# Finding the share of Ge replaced by Si at which NiGe (Pnma) reaches a target mean nearest-neighbour distance

Using VASP 6.6.1 with PBE, the search determines the share of Ge replaced by Si at which the mean nearest-neighbour distance of NiGe (Pnma) equals 2.34 Å, within a tolerance of 0.01 Å. Runs are possible only at the following settings: 0, 25, 50, 75 and 100 %.

The initial run is made at 0 % and returns 2.36 Å. With the starting setting at the edge of what is available and its result above the target, the search can only proceed in one direction. It moves to 25 %, where the calculation returns 2.34 Å. This meets the target within the allowed tolerance, and the search ends with two runs in total.